The biaxial strain in the (001) plane is varied until the calculated minimum optical phonon frequency of NaZnAs (P4/nmm) comes within 1.00 cm⁻¹ of 52.15 cm⁻¹. All runs use PBEsol in Quantum ESPRESSO. Calculations can be carried out only at the following settings: 0, +0.75, +1.5 and +2.25 %.

The first run, at 0 %, gives 58.27 cm⁻¹. At the limit of the range the value obtained was higher than required. The search therefore moves inward to +0.75 %, for which the calculation gives 58.15 cm⁻¹. The direction was correct, though the step was too small. At +1.5 %, further along, the result is 51.96 cm⁻¹. This satisfies the tolerance. In total the search comprised three runs.